**Biaxial strain in the (0001) plane and the mean nearest-neighbour distance of Ga4Te2SeS (P3m1)**

The aim was to find the biaxial strain in the (0001) plane at which the mean nearest-neighbour distance of Ga4Te2SeS (P3m1) reached 2.481 Å, within 0.002 Å. Each run was an LDA calculation in CP2K. No runs were possible at settings other than -2.4, -1.2, 0, +1.2 and +2.4 %.

At 0 %, the first result was 2.465 Å. The last value was too low. The next setting, +1.2 %, was taken from the side indicated by the fact that stretching a crystal usually moves its atoms apart, and the run gave 2.474 Å. From the last two runs, a linear estimate placed the target near +2.1 %. The closest setting that could be used was +2.4 %, where the value was 2.482 Å. With 2.482 Å at +2.4 %, the target was met and the search stopped after three runs.